Search over pressure for TiSnN2 (R-3m): the lattice parameter a should come to 3.01 Å within 0.01 Å. Calculations: PBEsol, Quantum ESPRESSO. Calculations can be done at 0, 5, 10 and 15 GPa only.

Initial setting 0 GPa gives 3.09 Å. So far the result is too high. Because pressure usually shortens the lattice parameters, the search moves to 10 GPa. The result there is 3.03 Å.

From a linear estimate, the target lies at about 13.3 GPa. Running the nearest setting, 15 GPa: 3.01 Å. That is near enough to 3.01 Å, so the search ends after three runs.